# Screening crystals of three elements for a target maximum zone-centre phonon frequency without LO shift

The search covers 13 crystals of three elements for a maximum zone-centre phonon frequency without LO shift of 249.38 cm⁻¹, within 20.00 cm⁻¹. Each candidate is run separately with PBEsol in the unnamed plane-wave code.

Below, the mean atomic mass of each candidate, known in advance.

```
candidate          mean atomic mass (u)
Hf4CN2 (I-4m2)                      108
Nb5Cr4W (P4/mmm)                     86
CuBiS2 (I-42d)                       84
Hf2GeSn (R3m)                       137
Al2CoAu (Heusler)                    77
PtSbAs (P2_13)                      131
YSc4N5 (C2/m)                        34
Ti2CuRh (P4mm)                       66
V2InN (P6_3/mmc)                     58
Al2CuRu (Cmme)                       55
Hg3Te2Se (Imm2)                     156
NbMoGe4 (P4/mmm)                     80
SnSiO4 (Cmmm)                        35
```

The choice is guided by earlier results for crystals of three elements: a higher mean atomic mass has mostly come with a lower maximum zone-centre phonon frequency without LO shift. Starting with Hf2GeSn, the calculated maximum zone-centre phonon frequency without LO shift is 220.94 cm⁻¹. Since the result falls short of the target, the next candidate is chosen with a lower mean atomic mass. This is PtSbAs, with a mean atomic mass of 131 u, and its calculation yields 239.10 cm⁻¹. This crystal fits the target, so the search stops here.